## The share of Sb replaced by Bi at which Sb2S2O (single layer) attains a prescribed lattice parameter b

At which share of Sb replaced by Bi does Sb2S2O (single layer) reach a lattice parameter b of 10.2554 Å, within 0.0100 Å? This is answered with PBEsol calculations in Quantum ESPRESSO. Only the settings 0, 25, 50, 75 and 100 % are available for calculation.

At 0 %, the first run yields 10.0398 Å. At the starting setting, which lies at one end of the range, the value came out too low. All remaining candidates lie on one side of this setting. Of these, 50 % was run next. Its result is 10.1638 Å.

The last step went the right way but not far enough. The next run, further on at 75 %, gives 10.1923 Å. The target has not yet been reached in this direction. The next run is at 100 % and gives 10.2512 Å. This is within the tolerance. The search is complete.